The question is which of 12 point defects in crystals that contain niobium has a change in volume per atom of 1.40 %, within 0.20 %. The change in volume per atom was calculated for one candidate at a time, with r2SCAN+D3(BJ)-ATM in the unnamed code. Listed here is the distance to the site's neighbours of each candidate, as obtained in earlier calculations.

```
candidate,crystal structure,defect,mean distance to neighbours (Å)
Hf3TaNb2N6,P3m1,5.56% S,2.39
NbAlO4,C2/m,"Se-doped, cell of 48 atoms",2.28
Nb2CN,P-6m2,"B-doped, cell of 48 atoms",2.26
NbMoN2,Pmm2,25% C,2.20
LiNbO3,R-3,"Sn-doped, cell of 40 atoms",2.07
NbRu3,Cu3Au type,25% Zr,2.80
Zr3HfNb2N6,P-6m2,16.7% Sn,2.79
NbB2,P6/mmm,"Ti-doped, cell of 24 atoms",2.41
Nb2O5,C2/c,"Ge-doped, cell of 28 atoms",1.90
TiNbW2Se4S4,P-6m2,25% Sb,2.89
Mg3Nb6O11,P-3m1,"P-doped, cell of 40 atoms",2.42
K2TaNbO6,P4/mmm,"Ru-doped, cell of 40 atoms",1.96
```

For point defects in crystals that contain niobium, previous results indicate that the distance to the site's neighbours and the change in volume per atom tend to rise together: where the distance to the site's neighbours is larger, the change in volume per atom is mostly larger as well. This informs the order of candidates.

For the first candidate, Ge-doped Nb2O5, the change in volume per atom comes out as −1.82 %. That is too low, so the next candidate should have a larger distance to the site's neighbours: Ti-doped NbB2, at 2.41 Å. It gave −0.94 %. Since the result is below the target, I chose a crystal with a larger distance to the site's neighbours, namely NbRu3 with 25% Zr (2.80 Å), which gave 1.46 %. The result agrees with 1.40 %, which identifies this crystal as the one sought.